# Finding the biaxial strain in the (001) plane that gives ZrHfO4 (Pmmn) a set band gap

The biaxial strain in the (001) plane is sought at which the band gap of ZrHfO4 (Pmmn) comes to 3.87 eV (tolerance 0.02 eV). Method: PBEsol in VASP. The search is restricted to the settings -1.5, -0.75, 0, +0.75 and +1.5 %.

The first run, at 0 %, gives 4.17 eV. The value exceeds the target. A second run at −0.75 %, to find the direction, gives 4.22 eV. Reversing direction, the run at +0.75 % gives 4.02 eV. A straight line through the last two runs reaches the target near +1.87 %. The nearest available setting, +1.5 %, gives 3.86 eV. This lies within the tolerance. Done after four runs.